Among 13 crystals that contain molybdenum, the question is which has a mean nearest-neighbour distance of 2.2809 Å, within 0.0300 Å. To answer it, candidates are calculated in turn with r2SCAN+SOC in the unnamed plane-wave code.

Before the search begins, the mean atomic mass is already available for every candidate, as shown below.

| candidate | mean atomic mass (u) |
|---|---|
| HfTaMo4 (Cmmm) | 124 |
| WMoSiN (Pmm2) | 80 |
| WMo (Fd-3m) | 140 |
| PtIrWMo (Pmmm) | 167 |
| Nb2V3Mo (R-3m) | 72 |
| Pt3Mo (I4/mmm) | 170 |
| MoSnO5 (Pmc2_1) | 42 |
| BaMoO4 (I4_1/a) | 50 |
| MoO3 (ReO3 type) | 36 |
| WMoSiC (Pmm2) | 80 |
| CaMoO4 (I4_1/a) | 33 |
| HfMo2SiC4 (P3m1) | 56 |
| V3Mo2 (R-3m) | 69 |

Earlier data on crystals that contain molybdenum show a tendency that helps here. Those with a higher mean atomic mass mostly also have a larger mean nearest-neighbour distance, and the next candidate is chosen accordingly.

1. The search starts with CaMoO4, which gives 1.8875 Å.
2. The value is too low. A higher mean atomic mass should help, so WMoSiN (80 u) is next. Its result is 2.2646 Å.

This crystal is the one that was looked for, so the search ends here.